The task is to find, among 13 crystals that contain tin, one whose minimum direct gap is 2.33 eV within 0.10 eV. Calculations use PBE in GPAW 26.7.0, one crystal at a time.

Candidates and their volume per atom, known from earlier calculations:

| candidate | volume per atom (Å³) |
|---|---|
| SnSiO4 (P321) | 20.07 |
| Sr2TiSnO6 (C2/m) | 12.94 |
| BaCaZrSnO6 (F-43m) | 14.24 |
| Ge2SnTe3 (P-3m1) | 28.78 |
| SrZrTiSnO6 (F-43m) | 13.30 |
| Cs2SnPbI6 (P4/mmm) | 51.32 |
| BaAg2SnSe4 (I222) | 29.52 |
| SnF2 (P4_12_12) | 19.72 |
| HfSnO4 (P-42_1m) | 12.73 |
| SiSnN2O (Cc) | 15.30 |
| ZrSnO4 (Cmmm) | 12.78 |
| Si6GeSn (R3m) | 22.53 |
| Si2Ge3Sn (Imm2) | 24.35 |

Earlier results for crystals that contain tin show that those with a larger volume per atom mostly have a smaller minimum direct gap. This guides the choice here.

1. Calculated first, SnF2 has a minimum direct gap of 3.83 eV.
2. That is too high, so a crystal with a larger volume per atom is next: BaAg2SnSe4, at 29.52 Å³. It gives 0.41 eV.
3. A linear estimate gives a volume per atom of about 24.02 Å³. The closest remaining candidate is Si2Ge3Sn, at 24.35 Å³, with 0.27 eV.
4. This runs against the rule of thumb: Si2Ge3Sn lands further from the target. Volume per atom is not the only factor. To bring the value up, SnSiO4 follows, whose volume per atom of 20.07 Å³ is smaller. Result: 2.23 eV.

That matches the target of 2.33 eV, so this is the crystal sought. The search ends after four runs.